**Tuning the density of CrAgTeSe (R3m) by share of Se replaced by S**

To find the share of Se replaced by S at which CrAgTeSe (R3m) had a density of 6.652 g/cm³, within 0.020 g/cm³, a series of LDA calculations was run in Quantum ESPRESSO. Only the settings 0, 33.3, 66.7 and 100 % were available for the runs.

The search began at 33.3 %, which gave 6.958 g/cm³.

The value was too high. Since one run alone did not show which way to go, a second run followed at 100 %, giving 6.650 g/cm³. This met the target within the tolerance, which concluded the search.